Among 17 crystals that contain palladium, a crystal is sought with a mean nearest-neighbour distance of 2.850 Å, within a tolerance of 0.020 Å. The mean nearest-neighbour distance of each candidate is calculated in turn with r2SCAN+rVV10, using VASP. The mean atomic mass of each candidate, already known, is listed in the following table.

```
candidate	structure	mean atomic mass (u)
PdReTe2Se2	Pm	118
LiPd2Ge	Heusler	73
TiPd3	Cu3Au type	92
YPd3	Cu3Au type	102
PdSe2	Pa-3	88
PdReS4	Imma	70
TiPdGe	half-Heusler	76
EuPd2	cubic Laves	122
PdMoTe4	P2/m	119
PdSn4	Ccce	116
LuPd3	Cu3Au type	124
MgPd	CsCl type	65
Lu2Pd2Pb	P4/mbm	154
Pd3PtS4	Fmmm	80
InCu2Pd2SnBi2	P3m1	124
Li2AlPd	F-43m	37
PdIClO8	R3	36
```

Among crystals that contain palladium, a higher mean atomic mass has in earlier results mostly gone together with a larger mean nearest-neighbour distance. The search draws on this tendency. The first calculation, for PdMoTe4, gives a mean nearest-neighbour distance of 2.703 Å. Since the value falls short of the target, the next candidate should have a higher mean atomic mass. The choice falls on LuPd3 (124 u), which gives 2.857 Å. The result matches the target of 2.850 Å, so this crystal is the one sought.